For ZnAlInO4 (Imma), the question is which strain along [010] under uniaxial stress gives a volume per atom of 11.263 Å³ within 0.010 Å³. It is answered with PET-OMat-S calculations, run in UPET 0.3.1. Only the settings -4.5, -3, -1.5 and 0 % are available for runs.

The first run, at 0 %, gives 11.496 Å³. It is known that stretching a crystal usually gives it more volume. As the value obtained so far is too high, the search moves to -1.5 %, and the result there is 11.418 Å³. The last two results, joined by a straight line, reach the target at about -4.5 %. A run at -4.5 %, the nearest setting, gives 11.261 Å³. This meets the target of 11.263 Å³ within the tolerance, and no further runs are needed.